One candidate at a time, r2SCAN calculations in VASP give the effective hole mass of 10 crystals of space group Pm, until one reaches 0.14 mₑ within 0.02 mₑ. The structures used here had first been relaxed with PBE. The candidates and their band gaps, as found in earlier calculations, are these:

| candidate | band gap (eV) |
|---|---|
| In8As3P5 | 0.5 |
| Al2AsP | 1.7 |
| Pb2TeS | 0.7 |
| Cd3HgSeS3 | 0.8 |
| Cd4Te2SeS | 0.5 |
| LuYSc2O6 | 3.5 |
| Al2Ga2SbAs3 | 0.6 |
| Al8As3P5 | 2.0 |
| Mg3Zn5Te8 | 2.0 |
| BaTiSO2 | 2.1 |

For crystals of space group Pm, previous calculations show a trend: the band gap and the effective hole mass mostly rise together. A larger band gap therefore suggests a larger effective hole mass. The calculation for Pb2TeS, the first candidate, gives 0.18 mₑ. The last value is too high. A smaller band gap points to Al2Ga2SbAs3, at 0.6 eV, which gives 0.14 mₑ. After two runs, Al2Ga2SbAs3 gives 0.14 mₑ and meets the target.